# Searching crystals of space group I4/mmm for a chosen transverse speed of sound

Among 10 crystals of space group I4/mmm, one was sought with a transverse speed of sound of 4.980 km/s, within 0.100 km/s. The MACE-MPA-0 calculations, run in MACE, took one candidate at a time.

The known mean atomic mass of the candidates is shown in the following table.

| candidate | mean atomic mass (u) |
|---|---|
| Na5Sr2As3 | 51 |
| PrPd2Sb2 | 119 |
| Na2PtH4 | 35 |
| Ba4ZrHfTi2O12 | 55 |
| Y2Ga5In | 80 |
| Ti2Nb2C3N | 41 |
| Hf3CN2 | 96 |
| SnPb4Se2S3 | 120 |
| TiAl3 | 32 |
| NiCu2Pt | 95 |

Earlier results for crystals of space group I4/mmm showed that those with a higher mean atomic mass mostly had a lower transverse speed of sound, and this guided the choice.

The search began with Na5Sr2As3, which gave 2.172 km/s.

Since the value was below the target, TiAl3 was tried next, with a lower mean atomic mass of 32 u. The result was 5.014 km/s.

The match was close enough to 4.980 km/s, and the search among the crystals ended with this one.